At which pressure does the mean nearest-neighbour distance of Mg2Pb (antifluorite) reach 2.872 Å, within 0.004 Å? Calculations with r2SCAN in GPAW answer this. Only the values 0, 1.5, 3 and 4.5 GPa can be sampled in the calculations.

The search begins at 0 GPa, which gives 2.955 Å. The value is too high at this point. We moved to 3 GPa, since pressure usually brings the atoms closer together. The new value is 2.895 Å. A straight line through the last two runs reaches the target at about 4.2 GPa. The nearest available setting is 4.5 GPa, which gives 2.871 Å. This meets the target of 2.872 Å within the tolerance. The search ends.